## Screening crystals that contain phosphorus for a given effective hole mass

Which of 9 crystals that contain phosphorus has an effective hole mass of 0.27 mₑ, within 0.01 mₑ? I calculate the effective hole mass one candidate at a time with optB86b-vdW in VASP 6.6.1.

For each candidate, the minimum direct gap is already known from earlier calculations:

| candidate | structure | minimum direct gap (eV) |
|---|---|---|
| Li6AsP | P-6m2 | 2.1 |
| AlBPN | P-6m2 | 0.8 |
| AlBSbP | P3m1 | 1.1 |
| B2PN | P-6m2 | 0.5 |
| Be2SiSnP4 | I-4 | 1.3 |
| InP | zinc blende | 0.5 |
| Al6SbAs3P2 | P3m1 | 0.5 |
| GaBPN | P-6m2 | 0.9 |
| MgSiAsP | I2_12_12_1 | 1.2 |

Earlier results for crystals that contain phosphorus show that those with a larger minimum direct gap mostly have a larger effective hole mass. I use this to guide the choice.

First, MgSiAsP: 0.29 mₑ. The result is above the target. Next is AlBSbP, whose minimum direct gap is smaller at 1.1 eV. It gives 0.27 mₑ. This crystal fits the requirement. Search complete.